## Which biaxial strain in the (0001) plane puts the minimum direct gap of ScInN2 (P3m1) where I want it

I am searching for the biaxial strain in the (0001) plane that brings the minimum direct gap of ScInN2 (P3m1) to 1.466 eV, within 0.008 eV. Each run is a PBE calculation in SIESTA. Before these runs, the structures were relaxed with PBEsol. Runs are possible at -1, 0, +1 and +2 % and at no other setting.

First setting tried: 0 %. Result: 1.591 eV.

The value is above the target. To find out which way to move, I ran −1 %, which gives 1.615 eV.

The last step went the wrong way, so I went to +1 %, on the other side. It gives 1.561 eV.

Closer, but not there yet. Going further in the same direction, +2 % gives 1.460 eV.

Close enough to 1.466 eV. Search done.

For exactly 1.466 eV, interpolation between runs gives a setting of about +1.94 %.